The aim is to find the biaxial strain in the (100) plane at which TiNbAl3IrRu4 (Amm2) has a density of 9.95 g/cm³, within 0.01 g/cm³. The runs use PBEsol in VASP. Calculations are available only at -2.25, -1.5, -0.75 and 0 %.

A first calculation at −0.75 % yields 9.81 g/cm³. The result so far was too low. Since stretching a crystal usually lowers its density, the next run used −2.25 %. It gave 9.95 g/cm³. This is within the tolerance, and the search ended.